**Search among crystals that contain nitrogen for a crystal with a given net spin moment per atom**

Among 13 crystals that contain nitrogen, a crystal with a net spin moment per atom of 0.19 μB, within 0.03 μB, was sought. Candidates were calculated one after another using rev-vdW-DF2 in VASP 6.6.1. For each candidate, volume per atom was available from earlier calculations and is shown here.

| candidate | structure | volume per atom (Å³) |
|---|---|---|
| VPbAsN | P3m1 | 18.75 |
| FeC2N2O2 | C2/m | 12.13 |
| NiH12N6O4 | C2/m | 8.08 |
| CuGeH12N2O6 | P-1 | 7.17 |
| CoC2S2N2 | C2/m | 14.74 |
| FePb2N2 | I4/mmm | 18.85 |
| CuSiH12N2O6 | P-1 | 6.83 |
| VFeBr2N2 | P-6m2 | 16.65 |
| CrPb2N2 | I4/mmm | 19.44 |
| VCrN2Cl2 | P-6m2 | 15.63 |
| FeB2N3 | R32 | 8.98 |
| FeBPN | P-6m2 | 11.74 |
| FeC2S2N2 | C2/m | 16.12 |

Candidates were picked using a trend seen in earlier results for crystals that contain nitrogen, where those with a larger volume per atom mostly showed a larger net spin moment per atom.

FeC2S2N2 was calculated first and gave 0.57 μB. To bring the value down toward the target, FeB2N3 was taken next for its smaller volume per atom of 8.98 Å³. The result was 0.17 μB. Its result lay close enough to the target of 0.19 μB, so this was the crystal that was looked for.